The question here is at which strain along [0001] under uniaxial stress the minimum direct gap of Mg2ZnO3 (P-3m1) reaches 4.20 eV, within 0.01 eV. Calculations with r2SCAN in the unnamed code answer it. One thing to be aware of is that the setting cannot be varied freely. Runs are possible at -3.6, -2.4, -1.2 and 0 % and at no other values.

A first run at -2.4 % gives 4.14 eV. The value is too low, but a single run cannot show which way the setting should change. A second run at 0 % gives 3.98 eV. A straight line through the last two runs reaches the target at about -3.3 %. The nearest setting available is -3.6 %, which gives 4.20 eV. This result is within the tolerance, which ends the search.